Which of 10 crystals of space group R-3m has a Young's modulus of 61 GPa, within 10 GPa? To find out, the Young's modulus is calculated with PET-OMat-S in UPET 0.3.1 for one candidate at a time.

The following table gives the mean nearest-neighbour distance for each candidate. All values come from earlier calculations.

<table>
<tr><th>candidate</th><th>mean nearest-neighbour distance (Å)</th></tr>
<tr><td>Zn3In2</td><td>2.733</td></tr>
<tr><td>GaAuTe2</td><td>2.918</td></tr>
<tr><td>Hf2WMo2C5</td><td>2.218</td></tr>
<tr><td>AlFe6Si</td><td>2.412</td></tr>
<tr><td>Co4RuSi10</td><td>2.319</td></tr>
<tr><td>Cs2Rb2PCl</td><td>3.476</td></tr>
<tr><td>Ta4Fe2IrOs</td><td>2.710</td></tr>
<tr><td>Cu3Pt2</td><td>2.581</td></tr>
<tr><td>Zr2Nb2CrC5</td><td>2.239</td></tr>
<tr><td>HfAu3</td><td>2.862</td></tr>
</table>

The search is guided by a trend seen in earlier results for crystals of space group R-3m, namely that those with a larger mean nearest-neighbour distance mostly have a lower Young's modulus. The search opens with Cs2Rb2PCl, which gives 12 GPa. Since the value is too low, we choose GaAuTe2, which has a smaller mean nearest-neighbour distance of 2.918 Å. The calculation yields 65 GPa. Since the result falls within the tolerance, the search ends with this crystal.